Which of 10 crystals of space group P3m1 has a density of 12.56 g/cm³, within 0.30 g/cm³? The density was calculated for one candidate at a time with PBE in VASP 6.6.1. Each candidate is listed below together with its known mean atomic mass.

| candidate | mean atomic mass (u) |
|---|---|
| AlGa3SbN3 | 50.0 |
| La2MgAu2Sn | 135.8 |
| Hf3Mo3CN5 | 75.4 |
| AlNiRh | 62.9 |
| TaWMoC3 | 82.8 |
| Co8Pd3Ir3 | 97.7 |
| GaInBiAs | 117.1 |
| NbSi5C3N3 | 25.9 |
| B2SbAs | 54.6 |
| Ga3In3AsP5 | 65.3 |

Earlier results for crystals of space group P3m1 show that those with a higher mean atomic mass mostly have a higher density. This tendency guides the choice of the next candidate.

The value obtained for NbSi5C3N3, the starting candidate, is 4.18 g/cm³. As the result falls short of the target, the search moves to a higher mean atomic mass. The next candidate, Co8Pd3Ir3 (97.7 u), yields 12.55 g/cm³. This crystal meets the target within the tolerance and is the one sought.